Using GPAW with PBEsol, we search for the biaxial strain in the (001) plane at which the volume per atom of Cs2AgSbBr6 (Fm-3m) equals 32.8 Å³ to within 0.1 Å³. The settings open to us are limited to -3, -2, -1 and 0 %, so only these can be considered.

A first run at 0 % gives a value of 34.1 Å³.

We know that stretching a crystal usually gives it more volume. With the current value too high, this points to −2 % as the next setting, and the run there gives 33.2 Å³.

If we draw a straight line through the last two results, it meets the target near −2.9 %. We therefore run at −3 %, the closest available setting, and obtain 32.8 Å³.

With this, the target of 32.8 Å³ is met within the tolerance, and we stop.